**Biaxial strain in the (11-20) plane as a handle on the band gap of Zn3BeS4 (P3m1)**

I looked for the biaxial strain in the (11-20) plane that brings the band gap of Zn3BeS4 (P3m1) to 2.92 eV, within 0.02 eV, using r2SCAN in VASP 6.6.1. Keep in mind that runs are only possible at -2, -1, 0, +1 and +2 %, so the answer has to be one of those settings.

At −1 %, the first calculation comes out at 3.28 eV. That's too high, and from one run there's no telling which way to go, so the second run is at 0 %. It gives 3.22 eV.

Right direction, not enough distance. Going further to +2 % gives 2.91 eV. This one is inside the tolerance, which ends the search. Interpolated between the runs, the setting for exactly 2.92 eV is about +1.94 %.